At which biaxial strain in the (001) plane does the density of states near the Fermi level of Rh (fcc) come to 1.32 states/eV per atom, within 0.01 states/eV per atom? Calculations with PW91 in SIESTA 5.4.2 answer this. The crystal structures were relaxed beforehand with PBEsol, a different method from the one used for these values. The settings that can be run are -1.6, -0.8, 0, +0.8 and +1.6 %, and nothing in between.

The first run, at 0 %, gives 1.29 states/eV per atom. With the result below the target and only one run done, the direction is unclear. A run at -1.6 % gives 1.26 states/eV per atom. Taking a straight line through the last two points, the target falls at about +1.60 %. Running at the nearest setting, +1.6 %, gives 1.34 states/eV per atom. Drawing a straight line through the last two results gives an estimate of about +0.80 %. We run at +0.8 %, the nearest available setting, and get 1.32 states/eV per atom. This result lies within the tolerance, and the search ends here.